Which of 11 films with (100) faces has an ionisation energy of 5.61 eV, within 0.07 eV? You calculate the ionisation energy for one candidate at a time with HISS in the unnamed code. A separate HSE06 relaxation fixed the crystal structures before this step.

We start from known values. The next table gives the band gap of each candidate from earlier work.

```
candidate        crystal structure    film  band gap (eV)
SrB2C2(100)                 I4/mcm  10.8 Å           2.05
BaY2NiO5(100)                 Immm   3.7 Å           4.13
ZnP2(100)                   Pna2_1  13.8 Å           2.47
Sn2Te5(100)                   C2/m  17.5 Å           1.40
TeO2(100)               P2_12_12_1   4.3 Å           5.49
InAg2BS4(100)                  I-4   8.3 Å           2.61
Pb3O4(100)                    Pbam  13.6 Å           2.69
Mg2ZnCdSe4(100)              I-42m  11.8 Å           1.85
SrS3(100)                     Aea2  16.9 Å           2.66
Ba2HfSe4(100)               I4/mmm  10.2 Å           2.28
Ag3AsS4(100)                Pmn2_1   7.7 Å           3.20
```

Among films with (100) faces, those with a larger band gap mostly have a higher ionisation energy in earlier results, and this guides our choice.

For Sn2Te5(100), the first candidate, you obtain 5.15 eV. Since the value falls short of the target, SrB2C2(100) comes next, with a larger band gap of 2.05 eV. It gives 4.98 eV. The rule of thumb fails for SrB2C2(100), whose result lies further from the target. Other factors besides the band gap matter, and the search continues. To raise the value, you take Pb3O4(100), with a larger band gap (2.69 eV), and obtain 6.99 eV. Joining the last two results by a straight line, you expect the target at a band gap of about 2.25 eV. You pick Ba2HfSe4(100), at 2.28 eV, and get 5.25 eV. A straight line through the last two results puts the target at a band gap of about 2.36 eV. Of the candidates left, ZnP2(100) comes nearest with 2.47 eV, and it gives 5.63 eV. The value is close enough to 5.61 eV, so this crystal is the answer.